Which of 10 crystals that contain carbon has a density of 2.16 g/cm³, within 0.40 g/cm³? The density is calculated with PBEsol in VASP, one candidate at a time. The candidates and their known mean atomic masses:

```
candidate            mean atomic mass (u)
Ta2V2WC5 (R-3m)                        71
Si3GeC2 (Cmc2_1)                       30
Na4Zn4SiSe2C (I4mm)                    46
Hf4Nb2C3N3 (Pm)                        81
Tl2CS (R-3m)                          113
Na6SeC (P-6m2)                         29
NbGaGeC (R3m)                          62
Sn2C3 (R3m)                            55
HfTiNb2C4 (R3m)                        58
KC (zinc blende)                       26
```

Among crystals that contain carbon, a higher mean atomic mass has mostly gone with a higher density in earlier results. The search uses this as a guide. The first candidate is Na4Zn4SiSe2C. Its density comes out as 3.95 g/cm³. The result exceeds the target. Next comes Si3GeC2, whose mean atomic mass is lower at 30 u. Result: 3.84 g/cm³. The value is too high. The candidate KC has a lower mean atomic mass, 26 u, and its result is 1.28 g/cm³. The result falls short of the target. Next comes Na6SeC, whose mean atomic mass is higher at 29 u. Result: 2.12 g/cm³. This crystal is the one sought, and the search stops after four runs.